We vary the strain along [001] under uniaxial stress for TaNbO5 (Pmn2_1). The goal is a mean nearest-neighbour distance of 1.866 Å, within 0.001 Å. The calculations use PBEsol in GPAW 26.7.0. The runs are limited to -3, -1.5, 0, +1.5 and +3 %.

A first run at +1.5 % gives 1.876 Å. The last result was too high. The next step follows from the fact that stretching a crystal usually moves its atoms apart. We therefore try −1.5 %. The run gives 1.866 Å. This result matches 1.866 Å within the tolerance. So the search is complete.